I want to find the biaxial strain in the (010) plane at which SiO2 (C2/c) has a density of 2.18 g/cm³, within 0.01 g/cm³. For this, I run PBE calculations in VASP. The set of settings I can compute is fixed to -1.6, -0.8, 0, +0.8 and +1.6 %, and no other setting can be checked.

At 0 %, the first calculation yields 2.13 g/cm³.

So far the value is too low. It is known that stretching a crystal usually lowers its density. I therefore choose -0.8 % as the next setting and obtain 2.18 g/cm³.

This is close enough to 2.18 g/cm³, so no further run is needed.